## Search among point defects in crystals that contain aluminium by defect formation energy

Among 14 point defects in crystals that contain aluminium, the aim is a defect formation energy of 6.07 eV within 0.30 eV. Candidates are calculated one after another with PBE+D3(BJ) in VASP.

For each candidate, earlier calculations provide the outward shift of the neighbours:

```
candidate    crystal structure                                             defect  mean outward shift of neighbours (Å)
Al2GaB3P3N3              P-62m   Al-on-B antisite (site 2 of 2), cell of 36 atoms                                -0.060
Al2GaB3N6                   Cm         Al vacancy (4-fold site), cell of 35 atoms                                 0.158
AlBN2                       Cm          B vacancy (site 1 of 3), cell of 35 atoms                                 0.286
AlAs               zinc blende                       Al vacancy, cell of 31 atoms                                -0.193
MgAl2SiO6                P-3m1                Mg-on-Si antisite, cell of 40 atoms                                 0.154
Al2TeSe                    R3m                       Se vacancy, cell of 27 atoms                                -0.304
Al4Se3S                   P3m1         Se vacancy (site 1 of 3), cell of 31 atoms                                -0.250
Al4Te2SeS                 P3m1                 Se-on-S antisite, cell of 32 atoms                                 0.063
Al4TeSeS2                 P3m1         Al vacancy (site 4 of 4), cell of 31 atoms                                -0.247
ZnAl2SiO6                P-3m1                       Zn vacancy, cell of 39 atoms                                 0.032
AlBPN                      R3m                        N vacancy, cell of 27 atoms                                 0.068
Al2AsPO8                  P222  As-on-Al antisite (site 2 of 2), cell of 24 atoms                                 0.211
AlGaSbAs                   R3m                Al-on-Ga antisite, cell of 28 atoms                                -0.009
AlB5P3N3                    Cm    N-on-P antisite (site 2 of 3), cell of 36 atoms                                -0.243
```

Earlier results for point defects in crystals that contain aluminium show that those with a larger outward shift of the neighbours mostly also have a higher defect formation energy. This guides the choice of candidates. Starting with the Se-on-S antisite in Al4Te2SeS, the calculation gives 0.30 eV. For the B vacancy in AlBN2, chosen for its larger outward shift of the neighbours of 0.286 Å after a result that was too low, the calculation gives 7.00 eV. The last two results, joined by a straight line, point to an outward shift of the neighbours of about 0.255 Å. Taking the As-on-Al antisite in Al2AsPO8 (0.211 Å), the closest remaining, gives 5.98 eV. Since the result falls within the tolerance of the target, this crystal is the answer and the search ends.